We seek the biaxial strain in the (001) plane at which InAgSe2 (P4/nmm) has a strain normal to the plane of -1.79 %, within 0.50 %. The calculations use PBEsol in VASP. The search is limited to the settings -3, -1.5, +1.5 and +3 %.

First run: at +3 %, the value is -3.33 %. The value so far is too low. We know that a crystal that is stretched in a plane usually gets thinner across it. The next setting is therefore -1.5 %. It gives 3.08 %. A linear estimate puts the target at about +1.9 %. The closest setting we can use is +1.5 %. This yields -2.01 %. This is close enough. The search is complete after three runs.